Here I determine the thickness of a film with (100) faces at which Sc3AlN4 (I4/mmm) reaches a minimum direct gap of 1.003 eV, within 0.020 eV, by calculation with r2SCAN in VASP. I did not relax the structures again, as this had been done beforehand with PBEsol. Runs are only possible at 4.4, 6.6, 8.8 and 11 Å.

My first calculation is at 8.8 Å, and the result is 0.879 eV. The value is below the target. To learn which direction raises it, I run a second point at 11 Å and get 0.836 eV. This took the result further from the target. I go to 4.4 Å on the other side and obtain 1.317 eV. Since the results at 4.4 Å and 8.8 Å bracket the target, I run next at 6.6 Å, between the two, and get 0.993 eV. I am now within the tolerance of the target and stop after four runs.